# CdSiN2 (R3m): reaching a target minimum direct gap by varying the thickness of a film with (11-20) faces

Target: a minimum direct gap of 0.383 eV for CdSiN2 (R3m), within 0.020 eV. The thickness of a film with (11-20) faces is varied. Runs use PBE in GPAW. Runs are available only at 4.8, 6.3, 7.9 and 9.5 Å.

The search starts at 6.3 Å. The result is 0.748 eV. The result is too high. One point does not give a direction. So the next run is at 9.5 Å, giving 0.382 eV. That is close enough to 0.383 eV. Search done after two runs.